## Share of Mo replaced by Ta and the formation energy of WMo3N4 (P-6m2)

This section determines the share of Mo replaced by Ta at which WMo3N4 (P-6m2) has a formation energy of -0.3629 eV/atom, within 0.0300 eV/atom, using r2SCAN in the unnamed code. Runs are restricted to 0, 33.3, 66.7 and 100 %, and no intermediate settings can be computed.

A first run at 33.3 % results in -0.5956 eV/atom.

The result falls short of the target. To find which way to move, a second run is made at 100 %, with -1.0484 eV/atom.

Turning the other way, to 0 %, yields -0.3570 eV/atom.

That is close enough to -0.3629 eV/atom, so the search stops after three runs.

About 0.8 % would give exactly -0.3629 eV/atom, interpolating between the runs.